Question: what biaxial strain in the (0001) plane gives LiRh (WC type) a volume per atom of 12.92 Å³, within 0.03 Å³? The runs below use SevenNet-l3i5 as implemented in SevenNet 0.13.0. Available settings: -3, -2, -1 and 0 %. Calculations at other settings are not possible.

My first run is at 0 %. It gives 13.58 Å³. So far the result is too high. Because stretching a crystal usually gives it more volume, the next run used -1 %. It gives 13.35 Å³. A straight line through the last two runs reaches the target at about -2.9 %. The nearest available setting is -3 %, which gives 12.91 Å³. This meets the target within the tolerance, which ends the search after three runs.